The question was at which strain along [111] under uniaxial stress the uniaxial stress of RuW7 (Im-3m) reaches 2.749 GPa, within 0.400 GPa. It was answered by calculations with CHGNet 0.3.0 in the chgnet package. No runs can be made at settings other than -1.6, -0.8, +0.8 and +1.6 %.

First, a run at -0.8 % was made, giving -1.976 GPa. The run so far gave a value that is too low, and more stretching needs more tensile stress. This points towards +1.6 %, which was run next and gave 2.903 GPa. This agrees with the target of 2.749 GPa within the tolerance. In total, two runs were made. Exactly 2.749 GPa would be obtained at about +1.524 %, as estimated by interpolation between the runs.